## A crystal of the required band gap among crystals of space group Amm2 that contain oxygen

Out of 12 crystals of space group Amm2 that contain oxygen, the aim was to find one with a band gap of 0.99 eV, allowing 0.09 eV. Candidates were calculated one after another with WC in SIESTA. The formation energy of each candidate was already known from earlier calculations and is listed below.

```
candidate     formation energy (eV/atom)
Ta3NbO10                         −2.8216
BaZr2SnO6                        −3.0472
CaZn3O4                          −1.9306
Ba2HfTiO6                        −3.4973
KMg3ZnAsO3                       −1.5666
Ta3VO10                          −2.7225
KMg2Zn2AsO3                      −1.3973
KMgZn3AsO3                       −1.1642
TaNbV2O10                        −2.5413
Ba2BiSbCl2O4                     −2.1754
Ba2ZrTiO6                        −3.4512
BaTiO3                           −3.3893
```

The choice was guided by earlier results for crystals of space group Amm2 that contain oxygen: among them, a higher formation energy mostly came with a smaller band gap. We began with KMgZn3AsO3 and obtained 0.60 eV. Since the value was below the target, the search moved to a lower formation energy with KMg3ZnAsO3, at −1.5666 eV/atom, which gave 0.99 eV. With the value inside the tolerance around the target of 0.99 eV, this crystal was the answer, found after two runs.